Among 11 crystals that contain silver, one is sought whose basal-plane Drude plasma energy lies within 0.20 eV of 6.58 eV. The basal-plane Drude plasma energy is obtained candidate by candidate from r2SCAN calculations in the unnamed code. For each candidate, the Fermi velocity has already been calculated. The values are as follows.

| candidate | mean Fermi velocity (×10⁵ m/s) |
|---|---|
| TiGa2Ag (I-4m2) | 4.497 |
| Ag3Au (I4/mmm) | 13.293 |
| Ag3Sn (I4/mmm) | 9.584 |
| TiIn2Ag (P3m1) | 2.865 |
| NiCu2Ag (P4/mmm) | 5.021 |
| TiAlAg (I4mm) | 4.177 |
| AgRu3 (P4/mmm) | 3.789 |
| Cu2AgIr (I-4m2) | 2.849 |
| AgPd (WC type) | 6.894 |
| CuAg (WC type) | 11.645 |
| InAgAu2 (I-4m2) | 11.539 |

The choice is guided by earlier results for crystals that contain silver, in which a higher Fermi velocity is mostly accompanied by a higher basal-plane Drude plasma energy.

The search begins with TiIn2Ag, which gives 3.54 eV.

The result falls short of the target. The next candidate is therefore AgPd, whose Fermi velocity is higher at 6.894 ×10⁵ m/s, and it yields 6.60 eV.

As the value meets the target of 6.58 eV within the tolerance, the search ends with this crystal.